A search among crystals of four elements for a chosen formation energy

Which of 16 crystals of four elements has a formation energy of -2.30 eV/atom, within 0.09 eV/atom? We calculate the formation energy with PBE in the unnamed plane-wave code, one candidate at a time. The following table collects the mean nearest-neighbour distance of the candidates, as obtained in earlier calculations.

| candidate | mean nearest-neighbour distance (Å) |
|---|---|
| AlGa2InO6 (Cm) | 1.87 |
| GaBSbAs (P3m1) | 2.34 |
| Sr2HfTiO6 (Pmm2) | 2.09 |
| HfPdWSi (Pmmm) | 2.74 |
| Sn4Te2SeS5 (Cm) | 2.67 |
| FeNi3Pd3Pt (P-4m2) | 2.60 |
| ZrHf3CN3 (R3m) | 2.28 |
| Zr2Ge2SeO (P4mm) | 2.58 |
| Sc2Zn2CdO6 (R3m) | 2.04 |
| CoPt5Si5Ge (Pm) | 2.43 |
| Al2In2AsP3 (Pmm2) | 2.46 |
| Mg6Zn2GaN (P4/mmm) | 2.43 |
| CsCuAuBr3 (Ama2) | 2.69 |
| AlInSbP (Cm) | 2.53 |
| Li2TaPO6 (R-3) | 1.80 |
| In2AgAu6Pd (P3m1) | 2.76 |

Among crystals of four elements, a larger mean nearest-neighbour distance has mostly gone with a higher formation energy in earlier results. This guides which candidate to try next.

AlInSbP is the first candidate. Its result is -0.23 eV/atom. Since the result is above the target, the next candidate should have a smaller mean nearest-neighbour distance. We choose AlGa2InO6 (1.87 Å), which gives -2.01 eV/atom. The value is too high. Li2TaPO6, whose mean nearest-neighbour distance is smaller at 1.80 Å, comes next and gives -2.29 eV/atom. This crystal meets the target within the tolerance, and no further candidates need to be checked.